For BaNi2P2 (I4/mmm), the biaxial strain in the (001) plane was sought at which the density equalled 5.59 g/cm³ to within 0.01 g/cm³. All runs used PBE in VASP. The calculations could be set up at -2, -1, 0, +1 and +2 % and at no other settings.

At 0 %, the initial run yielded 5.62 g/cm³. The last result was too high. The next setting, +1 %, was chosen on the side indicated by the fact that stretching a crystal usually lowers its density. It gave 5.57 g/cm³. Although 5.59 g/cm³ fell between the results for 0 % and +1 %, neither was within the tolerance, and these two settings were adjacent. The closest run was +1 %, which gave 5.57 g/cm³. By linear interpolation, the target corresponded to about +0.6 %.